### Pressure as a means to set the minimum direct gap of LiICl2 (R-3m)

We determine, with PBE+SOC in VASP 6.6.1, the pressure at which LiICl2 (R-3m) attains a minimum direct gap of 1.828 eV to within 0.010 eV. The underlying crystal structures were obtained by relaxation with PBE+D3(BJ). Calculations are available only at 0, 1.5, 3 and 4.5 GPa.

A first calculation at 0 GPa yields 1.855 eV.
The first run, at an extreme setting, gave a value too high, so only settings on one side remain. 3 GPa is next and gives 1.746 eV.
Bracketed by 0 GPa and 3 GPa, the target calls for a run at 1.5 GPa, which yields 1.784 eV.
Settings 0 GPa and 1.5 GPa are neighbours whose results enclose the target of 1.828 eV. Neither is within tolerance, so no setting qualifies. The closest result, 1.855 eV, comes from 0 GPa. A linear estimate places the target at about 0.6 GPa.